# Biaxial strain in the (100) plane as a control parameter for the volume per atom of TiPd (Pmma)

The biaxial strain in the (100) plane at which the volume per atom of TiPd (Pmma) reaches 15.92 Å³, within 0.03 Å³, was determined from BEEF-vdW calculations performed with VASP. No runs are possible at settings other than -1.2, 0, +1.2 and +2.4 %.

At +2.4 %, a value of 16.32 Å³ was obtained.

The value obtained so far was too high. Since stretching a crystal usually gives it more volume, the search moved to 0 %, which gave 15.91 Å³.

With this value, the target is reproduced within the tolerance, and the search was terminated.